So, for InAgSi2O6 (I-42m): which pressure brings its density to 7.007 g/cm³, to within 0.020 g/cm³? We'll work it out with SevenNet-l3i5+D3(BJ), using SevenNet. The runs are limited to 0, 4, 8 and 12 GPa, with nothing in between.

Our first run is at 0 GPa, and it comes out at 6.778 g/cm³.

The value so far is too low, and we know that pressure raises the density. That points us to 4 GPa, which gives 6.895 g/cm³.

From a straight line through the last two runs, the target should be around 7.8 GPa. We run at 8 GPa, the nearest available setting, and get 7.004 g/cm³.

This result meets the target within the tolerance, and with three runs made, we're finished.

Putting all of those runs in one place, in order, gives the following table.

```
pressure (GPa)  density (g/cm³)
0                         6.778
4                         6.895
8                         7.004
```